# Looking through crystals of three elements for a crystal with a given mean nearest-neighbour distance

We search 14 crystals of three elements for one with a mean nearest-neighbour distance of 2.15 Å to within 0.04 Å, running PBEsol calculations in VASP one candidate at a time.

The table below gives the known mean atomic mass of each candidate.

| candidate | mean atomic mass (u) |
|---|---|
| NaMnH4 (Cmmm) | 14 |
| Pt4Bi7Sb (R3) | 197 |
| MnCo2Si (Heusler) | 50 |
| In3NiPd (P3m1) | 102 |
| TiCoGe (P31m) | 60 |
| Li2AgSn (F-43m) | 60 |
| Sn2SeO3 (R-3m) | 61 |
| PbAs2O6 (P-31m) | 50 |
| AlNiCu2 (F-43m) | 53 |
| Sc3BN4 (P2_1/m) | 25 |
| Y3ScSb4 (Pm-3m) | 100 |
| ZrTi2C3 (I4/mmm) | 37 |
| PbZrO3 (P4mm) | 69 |
| CuPt2W (P4/mmm) | 159 |

For crystals of three elements, earlier results suggest a simple guide: a higher mean atomic mass usually comes with a larger mean nearest-neighbour distance. The first candidate is TiCoGe, with a mean nearest-neighbour distance of 2.44 Å. That is too high, so the next candidate should have a lower mean atomic mass: Sc3BN4, with 25 u. It gives 1.87 Å. A straight line through the last two results puts the target at a mean atomic mass of about 42 u. Of the crystals left, ZrTi2C3 comes nearest, at 37 u, and gives 2.14 Å. With this result within the tolerance, we have found our crystal after three runs in total.